### Screening crystals that contain magnesium by density

Using VASP at the LDA level, we looked for a crystal among 15 crystals that contain magnesium whose density is 0.99 g/cm³, within 0.20 g/cm³, one calculation at a time.

Known values of the mean atomic mass for the candidates are as follows.

| candidate | structure | mean atomic mass (u) |
|---|---|---|
| Y3Mg | P-6m2 | 72.76 |
| MgSc3 | Fm-3m | 39.79 |
| Li5Mg | P-62m | 9.83 |
| MgF2 | rutile | 20.77 |
| La3Mg | I4/mmm | 110.26 |
| MgTe | NiAs type | 75.95 |
| MgI2 | CdI2 type | 92.70 |
| Ca3Mg | P-6m2 | 36.13 |
| YMg3 | Fm-3m | 40.46 |
| MgS | P6_3/mmc | 28.18 |
| Mg2PbN2 | P-3m1 | 56.76 |
| CaMg | P-3m1 | 32.19 |
| CsMgBiO3 | R3m | 69.03 |
| La5Mg | P-62m | 119.81 |
| CaMg | NiAs type | 32.19 |

For crystals that contain magnesium, earlier results show that a higher mean atomic mass mostly goes with a higher density. The choice of candidate follows this.

First up is CaMg (NiAs type): its density comes out at 1.79 g/cm³.

That is too high, so next is a crystal with a lower mean atomic mass: MgF2, at 20.77 u. It gives 3.37 g/cm³.

With MgF2 the result drifted away from the target, against expectation from the mean atomic mass. So the mean atomic mass is not all that counts, and we went on. To lower the result, we select Li5Mg, with a lower mean atomic mass of 9.83 u. Its value is 0.87 g/cm³.

This is the crystal sought, so the search ends here.